The question is which of 11 bismuth-doped crystals reaches a change in volume per atom of 4.12 %, within 0.10 %. Candidates are calculated one after another using PBE in VASP.

Known distance to the site's neighbours of the candidates, taken from earlier calculations:

```
candidate    crystal structure                                                                defect  mean distance to neighbours (Å)
Sn3Te2S                  P-3m1                                            Bi-doped, cell of 24 atoms                           3.1977
Y2Hf2O7                  Fd-3m                                            Bi-doped, cell of 44 atoms                           2.2532
Cd5HgTe4Se2               P3m1                                            Bi-doped, cell of 36 atoms                           2.8964
SiGe4C5                     Cm                                            Bi-doped, cell of 30 atoms                           2.3020
Si2GeSn                  P-4m2  Bi-doped, +0.75% biaxial strain in the (001) plane, cell of 32 atoms                           2.7098
RbAu3Se2                 P-3m1                                            Bi-doped, cell of 36 atoms                           2.7369
HfTi2NbN4                 P3m1                                            Bi-doped, cell of 32 atoms                           2.3679
AuSb2                     Pa-3                                            Bi-doped, cell of 24 atoms                           2.9219
SnS2                     Fd-3m                                            Bi-doped, cell of 24 atoms                           2.7582
NiSb2                     Pnnm                                            Bi-doped, cell of 24 atoms                           2.7509
Hf3Ge3N8                   P-6                                            Bi-doped, cell of 28 atoms                           2.2017
```

Earlier results for bismuth-doped crystals show that those with a larger distance to the site's neighbours mostly have a smaller change in volume per atom. This guides the choice.

1. Starting with Bi-doped Y2Hf2O7: 2.29 %.
2. That is below the target, so the next candidate should have a smaller distance to the site's neighbours: Bi-doped Hf3Ge3N8, whose distance to the site's neighbours is 2.2017 Å. It gives 4.13 %.

This is the crystal sought, and the search ends.